optB88-vdW calculations in CP2K 2026.2, done one candidate at a time, are used to find which of 16 crystals that contain arsenic has a density within 0.10 g/cm³ of 5.99 g/cm³.

For all candidates, the mean atomic mass is known in advance:

| candidate | mean atomic mass (u) |
|---|---|
| In2AsP (Ima2) | 83.9 |
| Nb3AsP2 (Fdd2) | 69.3 |
| Ga2SbAs (P-4m2) | 84.0 |
| Ga3In3As4P2 (Cm) | 76.3 |
| AlGa2As2P (I-4m2) | 57.9 |
| Ge2SbAsTe5 (P3m1) | 108.9 |
| GaIn2AsP2 (Cm) | 72.7 |
| Al3AsP2 (P3m1) | 36.3 |
| V6As5P (P-62m) | 59.3 |
| Al3As2P (I-4m2) | 43.6 |
| Mg4As2Se (P-6m2) | 46.6 |
| Ca4As2Se (P-6m2) | 55.6 |
| GaBSbAs (R3m) | 69.3 |
| AlInBiAs (P3m1) | 106.4 |
| In2AsP (R3m) | 83.9 |
| Al6GaAs6P (R3m) | 50.9 |

The choice is guided by earlier results for crystals that contain arsenic, in which a higher mean atomic mass mostly goes with a higher density.

1. First, In2AsP (R3m) is calculated, with a result of 4.92 g/cm³.
2. The result lies below the target, so we pick AlInBiAs, whose mean atomic mass of 106.4 u is higher. Its result is 5.58 g/cm³.
3. Since the result is below the target, the next candidate should have a higher mean atomic mass. We choose Ge2SbAsTe5 (108.9 u), which gives 5.96 g/cm³.

That is within the tolerance, so the search ends with this crystal.